Finding the pressure that gives BaZrN2 (P4/nmm) a wanted density

Calculations with PET-OMat-S in UPET 0.3.1 are used to determine the pressure at which the density of BaZrN2 (P4/nmm) comes to 6.3 g/cm³, within a tolerance of 0.1 g/cm³. In answering it, we can draw only on calculations at 0, 4, 8, 12 and 16 GPa, the settings at which runs are possible.

The first run, at 0 GPa, gives 5.7 g/cm³. The result up to this point is too low. It is known that pressure raises the density, so the setting has to be shifted accordingly, and with 8 GPa the calculation gives 6.1 g/cm³.

A straight line through the last two runs reaches the target at about 12.0 GPa. The nearest available setting is 12 GPa, and there the result is 6.3 g/cm³. That is within the tolerance around the target of 6.3 g/cm³, which brings the search to an end.